We ask at which biaxial strain in the (0001) plane the volume per atom of LaY (WC type) reaches 34.1 Å³, within 0.1 Å³, and answer this with calculations using PET-OMAD-S in UPET. We restrict the runs to 0, +1.2, +2.4 and +3.6 %, and no intermediate settings are computed.

The first run, at 0 %, gives 32.8 Å³. The current result is too low, and stretching a crystal usually gives it more volume. The next run therefore uses +1.2 % and yields 33.2 Å³. From the last two runs, a linear estimate gives about +3.9 %. The nearest setting we can use is +3.6 %, which yields 34.1 Å³. The value now falls within the tolerance, which ends the search after three runs.